The task is to determine the biaxial strain in the (11-20) plane at which the in-plane stress of HgTe (wurtzite) reaches 0.9 GPa, within 0.1 GPa. This is addressed by calculations with Stillinger-Weber in LAMMPS 22 Jul 2025. Only the following settings can be evaluated: -1.5, -0.75, +0.75 and +1.5 %.

The first run, at +0.75 %, gives 0.5 GPa. At this stage the result is too low. It is known that more stretching needs more tensile stress. The search therefore moves to +1.5 %, where the value is 0.9 GPa. The result agrees with the target of 0.9 GPa within the tolerance, so no further runs are needed.